For Mo2SeS3 (single layer), which biaxial strain in its plane brings the minimum direct gap to 1.398 eV, within 0.010 eV? We calculate it with GFN1-xTB, using tblite 0.8.0. The available runs are at -0.8, 0, +0.8 and +1.6 % only.

Starting from +1.6 %, we obtain 1.223 eV. The first run used a setting at the end of the range. Its result was too low. Only settings on one side remain. The next run uses 0 %. It gives 1.399 eV.

This is close enough to 1.398 eV, within the tolerance. The search ends after two runs. An interpolation between the runs puts the exact target, 1.398 eV, near +0.009 %.